Goal: find, among 12 crystals that contain aluminium, a crystal whose band gap is 3.75 eV within 0.10 eV. Calculations use PBE+D3(BJ) in VASP, one candidate at a time. The table below collects the formation energy of each candidate, known from previous calculations.

```
candidate	formation energy (eV/atom)
Sr6AlGaN6 (P-6)	-0.832
ScAlCl6 (R3)	-1.934
HfZnAl2O6 (P-3m1)	-2.690
AlPO4 (I-42m)	-2.347
AlAuSeO (R3m)	-1.079
Al3Ga3Sb2N4 (Amm2)	-0.220
AlGa2B3As6 (Amm2)	0.712
Al2GaSe2S (Cm)	-0.691
AlCuCl2F2 (P4mm)	-1.773
Al2SeS (Cm)	-0.783
AlBP2 (Imm2)	-0.042
AlB2P3 (P-6m2)	0.062
```

Previous data on crystals that contain aluminium link a higher formation energy to a smaller band gap in most cases, and that steers which candidate comes next.

AlPO4 is calculated first and gives 4.75 eV. The result lies above the target, so the search moves to a higher formation energy. AlCuCl2F2, at −1.773 eV/atom, gives 0.88 eV. The two most recent results, joined by a straight line, point to a formation energy of roughly −2.199 eV/atom. ScAlCl6, with −1.934 eV/atom, is the nearest remaining candidate, and its calculation gave 3.73 eV. This is the crystal we were looking for, so the search stops here.